Which of these 12 crystals of four elements has a longitudinal speed of sound of 6.762 km/s, give or take 0.200 km/s? One candidate at a time, PET-OMat-S calculations in UPET answer that.

Here is the mean nearest-neighbour distance for each candidate, taken from earlier calculations:

```json
[
  {"candidate": "Ta3Nb2VN6", "structure": "P31m", "mean nearest-neighbour distance (Å)": 2.0546},
  {"candidate": "Al6Ni4CuPt", "structure": "Pm", "mean nearest-neighbour distance (Å)": 2.5093},
  {"candidate": "TaNbAsP", "structure": "Cm", "mean nearest-neighbour distance (Å)": 2.5664},
  {"candidate": "Zr2NbCN2", "structure": "I4mm", "mean nearest-neighbour distance (Å)": 2.2476},
  {"candidate": "MgCd5Te3Se3", "structure": "P3m1", "mean nearest-neighbour distance (Å)": 2.7284},
  {"candidate": "ZrHfSiGe", "structure": "P2_1/m", "mean nearest-neighbour distance (Å)": 2.6377},
  {"candidate": "ZrWSn2Se8", "structure": "C2/m", "mean nearest-neighbour distance (Å)": 2.6300},
  {"candidate": "ZrTaV2Si8", "structure": "C222", "mean nearest-neighbour distance (Å)": 2.5441},
  {"candidate": "MgCdPCl", "structure": "Pmm2", "mean nearest-neighbour distance (Å)": 2.4978},
  {"candidate": "MnCr3Co4Ge4", "structure": "C2/m", "mean nearest-neighbour distance (Å)": 2.4074},
  {"candidate": "Sr2ZnAsP", "structure": "Cmc2_1", "mean nearest-neighbour distance (Å)": 2.7448},
  {"candidate": "HfTi2MnO6", "structure": "R3", "mean nearest-neighbour distance (Å)": 2.0313}
]
```

For crystals of four elements, earlier results suggest that a larger mean nearest-neighbour distance usually comes with a lower longitudinal speed of sound, so the choice follows that trend.

I began with ZrTaV2Si8 and got a longitudinal speed of sound of 7.277 km/s.

Since the result is above the target, I picked ZrWSn2Se8, with a larger mean nearest-neighbour distance of 2.6300 Å, and got 2.991 km/s.

From a linear estimate, the target should be near a mean nearest-neighbour distance of 2.5544 Å. Among the remaining crystals, TaNbAsP (2.5664 Å) is closest and gives 5.803 km/s.

After three runs, I have to report no hit. The guiding rule, together with what the runs gave, puts the mean nearest-neighbour distance of the wanted crystal between 2.5441 Å and 2.5664 Å, with 6.762 km/s as the aim. No candidate left untried falls there. Nearest was ZrTaV2Si8, with 7.277 km/s.